Finding the biaxial strain in the (001) plane at which the mean nearest-neighbour distance of Al2GaInP4 (Cm) is 2.393 Å, within 0.002 Å, took several GFN1-xTB calculations in tblite, which I describe below. I should add that I can only run the calculations at -4.5, -3, -1.5 and 0 % and at nothing in between.

The first run, at 0 %, gave 2.408 Å. Since the value was too high and stretching a crystal usually moves its atoms apart, the sensible next step was −3 %. It gave 2.379 Å.

The last two runs, joined by a straight line, point to about −1.6 %. I ran the nearest setting available, −1.5 %, which came out at 2.394 Å. Since this lies within the tolerance, the search was complete after three runs.